## Search over strain along [001] under uniaxial stress for a target minimum direct gap in SiGe3O8 (P2/m)

Which strain along [001] under uniaxial stress gives SiGe3O8 (P2/m) a minimum direct gap of 1.874 eV, within 0.003 eV? Runs with PBE in Quantum ESPRESSO are used to find it. Runs are available only at -1.6, -0.8, 0, +0.8 and +1.6 %.

The first run, at 0 %, gives 1.893 eV. The result is too high. To learn the direction, a second run is made at -0.8 %. It gives 1.915 eV. A straight line through the last two results meets the target near +0.69 %. The run at +0.8 % gives 1.879 eV. The last step went the right way but not far enough. The next run is at +1.6 %. It gives 1.872 eV. This value lies close enough to the target of 1.874 eV. The search is complete.